## Finding a crystal with a given formation energy among crystals that contain vanadium

Among 12 crystals that contain vanadium, I look for one whose formation energy is -0.3087 eV/atom within 0.0200 eV/atom. Each candidate gets its own MACE-MPA-0 calculation in MACE 0.3.16.

The volume per atom of each candidate is known from earlier calculations and is listed below.

\begin{tabular}{lrr}
\hline
candidate & structure & volume per atom (Å³) \\
\hline
V2Al & P4\_2/mnm & 13.945 \\
TaVW2 & P4/mmm & 15.992 \\
Nb3VN4 & Pm-3m & 10.505 \\
VW2 & Fmmm & 15.418 \\
VCo4Si10 & I4/mmm & 13.455 \\
VCoP2 & P6\_3/mmc & 12.323 \\
V3Ga & Cmmm & 13.682 \\
V4InC3 & P6\_3/mmc & 11.041 \\
VPt4Ge & P-6m2 & 15.394 \\
VFe3N & Pm-3m & 10.462 \\
V6PdSi & Pm-3 & 13.206 \\
Nb4VC2N3 & P-6m2 & 10.818 \\
\hline
\end{tabular}

I choose the next candidate using a trend seen earlier for crystals that contain vanadium: where the volume per atom is larger, the formation energy is mostly higher as well.

The search begins with V3Ga. Its formation energy is -0.0774 eV/atom.

Too high, so I move to a smaller volume per atom and pick VCoP2 (12.323 Å³). The result is -0.6282 eV/atom.

Drawing a straight line through the last two points, I expect the target near a volume per atom of 13.111 Å³. I take V6PdSi, at 13.206 Å³ the nearest one left, and get -0.3018 eV/atom.

This crystal meets the target, and I end the search.